The aim here is to identify, among 8 crystals of space group P-43m, a crystal whose maximum zone-centre phonon frequency without LO shift equals 608.46 cm⁻¹ within 10.00 cm⁻¹. Candidates are calculated one after another with PBE in VASP.

Earlier calculations provide the volume per atom for every candidate, as given in the following table.

```
candidate  volume per atom (Å³)
CuAg3Cl4                   25.5
KLi7O4                     10.2
Na3YMgSe4                  29.3
Si7Ge                      20.8
Mg4TiN4                    12.6
GaIn3P4                    25.0
K4SnS4                     31.6
Al3BAs4                    21.0
```

Earlier results for crystals of space group P-43m show that those with a larger volume per atom mostly have a lower maximum zone-centre phonon frequency without LO shift, and this guides the choice of candidates. The first candidate is CuAg3Cl4, for which the maximum zone-centre phonon frequency without LO shift comes out as 214.46 cm⁻¹. To raise the result, the search moves to a smaller volume per atom, selecting KLi7O4 (10.2 Å³). The value obtained is 602.79 cm⁻¹. The result matches the target of 608.46 cm⁻¹, so this crystal is the one sought.